The question is which of 10 films with (10-10) faces that contain tellurium reaches an ionisation energy of 5.248 eV, within 0.030 eV. Candidates are calculated one after another using PBEsol in Quantum ESPRESSO 7.5.

From earlier calculations, mean nearest-neighbour distance for each candidate is as follows.

```
candidate         crystal structure                     film  mean nearest-neighbour distance (Å)
ZnTe(10-10)                  P6_422                    9.9 Å                               2.6041
NaLaTe2(10-10)                 R-3m                    7.9 Å                               3.0710
Pb3Te2Se(10-10)               P-3m1                   15.5 Å                               3.0129
Cd3TeSe2(10-10)              P6_3mc                    3.8 Å                               2.6036
CdTe(10-10)                wurtzite                   11.9 Å                               2.7718
HgTe(10-10)                wurtzite                   16.0 Å                               2.7909
MgZnCdTe3(10-10)             P6_3mc                    7.7 Å                               2.6773
Cd3Te2Se(10-10)                   –  12 Å, Se at the surface                               2.6909
Cd3Te2S(10-10)                    –   12 Å, S at the surface                               2.6388
Pb6Te5Se(10-10)               P-3m1                    7.8 Å                               2.9861
```

Earlier results for films with (10-10) faces that contain tellurium show that those with a larger mean nearest-neighbour distance mostly have a lower ionisation energy. This guides the choice.

First candidate: MgZnCdTe3(10-10), with an ionisation energy of 5.355 eV. Since the value is too high, Cd3Te2Se(10-10) is tried next for its larger mean nearest-neighbour distance of 2.6909 Å. It gives 5.494 eV. Cd3Te2Se(10-10) breaks the rule of thumb: its result lies further from the target. The mean nearest-neighbour distance does not settle everything, and the search continues. Since the value is too high, HgTe(10-10) is tried next for its larger mean nearest-neighbour distance of 2.7909 Å. It gives 4.834 eV. Following a straight line through the last two results, a mean nearest-neighbour distance of about 2.7282 Å should fit. CdTe(10-10), with 2.7718 Å, is the nearest remaining and gives 5.266 eV. This is the crystal sought, and the search ends.